Problem: which of 13 films with (11-20) faces has an electron affinity of 3.618 eV, within 0.100 eV? I calculate the electron affinity with PBE in Quantum ESPRESSO 7.5, one candidate at a time. Earlier calculations give the band gap of each candidate, as listed below.

```
candidate           crystal structure    film  band gap (eV)
Al2Ga2InSb5(11-20)                R3m   6.7 Å           0.15
MgSiN2(11-20)                    P3m1   4.7 Å           1.52
AlInSbAs(11-20)                   R3m   8.8 Å           0.93
SiSn2C(11-20)                    P3m1   3.9 Å           0.41
SrCaBr4(11-20)                   R-3m  10.4 Å           3.73
GaIn2As3(11-20)                  P3m1   6.4 Å           0.52
InAu2BiSb2(11-20)                 R3m   4.6 Å           0.50
Al3Ga2AsP4(11-20)                 R3m   5.9 Å           0.46
LaAgO2(11-20)                    R-3m   7.7 Å           2.46
Mg2ZnCdO4(11-20)                  R3m   7.8 Å           1.33
Zn2Hg2SeS3(11-20)                P3m1   6.1 Å           1.59
ZnS(11-20)                        R3m   3.8 Å           2.96
CsRbH2(11-20)                    R-3m   4.4 Å           2.33
```

Earlier results for films with (11-20) faces show that those with a larger band gap mostly have a smaller electron affinity. I use this to choose the next candidate.

The first candidate is SrCaBr4(11-20). Its electron affinity is 2.242 eV. Since that falls short, I pick CsRbH2(11-20), with the smaller band gap of 2.33 eV. Its result is 0.877 eV. With CsRbH2(11-20) I went further from the target, contrary to the rule of thumb. The band gap alone does not decide the matter, and I go on. To bring the value up I need a smaller band gap, so I calculate Al2Ga2InSb5(11-20) (0.15 eV) and find 4.577 eV. The straight line through the last two results crosses the target at a band gap of about 0.72 eV. I therefore calculate GaIn2As3(11-20) (0.52 eV), which gives 4.434 eV. The result is above the target. Next I try MgSiN2(11-20), whose band gap is larger (1.52 eV), and obtain 3.600 eV. This crystal is the answer, and I need no further candidates.